To locate the biaxial strain in the (001) plane that brings the volume per atom of NiPS3 (C2/m) to 17.21 Å³ (tolerance 0.02 Å³), we carried out a series of LDA calculations with CP2K 2026.2. Calculations are available only at the following settings: -1, -0.5, 0, +0.5 and +1 %.

We began at 0 %, which yields 16.96 Å³.

Because stretching a crystal usually gives it more volume, a value that is too low indicates on which side the target lies. The next run was therefore made at +1 % and yielded 17.20 Å³.

The tolerance is thus satisfied, and the search terminates after two runs.